In this section, 13 crystals that contain hafnium were searched for one with a formation energy of -3.280 eV/atom to within 0.100 eV/atom. The runs were made one after another with PBE in CP2K 2026.2. The mean nearest-neighbour distance of each candidate was known from earlier calculations and is listed in the following table.

```
candidate	structure	mean nearest-neighbour distance (Å)
Hf4CdPt	C2/m	2.9434
HfCo6Ge6	P6/mmm	2.4637
HfO2	P6_222	1.9390
ZrHfSiGeS8	I-4	2.2979
Hf2As2S	P-3m1	2.6308
HfTiNbN3	P3m1	2.1831
HfTiSe4	I4_1/amd	2.4198
Hf5P3CN	Cm	2.3235
BaHfS3	P3m1	2.6781
ZrHf2N2	P2/m	2.2663
HfTa3C2	P6_3/mmc	2.3441
Ba2ZrHfO6	P4/mmm	2.2765
ZrHfSe4	P4/mmm	2.8423
```

Earlier results for crystals that contain hafnium had shown that those with a larger mean nearest-neighbour distance mostly had a higher formation energy, and this guided the choice.

The first candidate was HfTa3C2, whose formation energy came out at -0.553 eV/atom. As the value was above the target, HfO2 was calculated next, having a smaller mean nearest-neighbour distance, 1.9390 Å. It gave -3.342 eV/atom. The crystal examined last was accordingly the one being looked for.